**Finding the pressure at which RbHf2GaO6 (P4/mmm) reaches the wanted minimum direct gap**

The task was to find, by calculation with PBEsol in CP2K, the pressure at which RbHf2GaO6 (P4/mmm) has a minimum direct gap of 1.738 eV within 0.004 eV. Keep in mind that we can run it at 0, 2.5, 5, 7.5 and 10 GPa, and at no other setting.

The first run was at 0 GPa, with a result of 1.822 eV. The first run was at one end of the available settings, and its result came out too high. That leaves only the settings on one side, so the next run used 5 GPa, which gives 1.781 eV. A linear estimate from the last two runs gives about 10.2 GPa. The next run was therefore at 10 GPa, the nearest available setting, with a result of 1.741 eV. That meets the target within the tolerance, so there was no need to go further. In all, the search used three runs.